Among 12 crystals of space group Fddd, which one has a maximum atomic spin moment of 2.74 μB? The tolerance is 0.20 μB. Candidates are calculated one after another with PBE+U in VASP.

For each candidate, the volume per atom is already available from earlier calculations. These values are collected in the following table.

```
candidate    volume per atom (Å³)
GdPd2C2                     14.58
EuOs2Si2                    19.54
Mn2CdO4                     12.54
Na3Mn2BiO6                  12.64
CaCr2P2O10                  11.19
GdRe2B2                     15.22
Mn2Ag4O5                    13.59
Li4Cr2O5                    10.12
EuNi2Ge4                    20.43
Na3Mn2O4                    14.53
Ni2Cu2O3                    12.68
MnFe2As2O10                 12.00
```

For crystals of space group Fddd, earlier results link the volume per atom and the maximum atomic spin moment. Where the volume per atom is larger, the maximum atomic spin moment is mostly larger. This guides the selection.

We start with GdPd2C2. The calculation gives 6.91 μB. Too high, so we move to a smaller volume per atom. The candidate is CaCr2P2O10, at 11.19 Å³. The calculation yields 2.57 μB. This crystal meets the requirement. The search ends after two runs.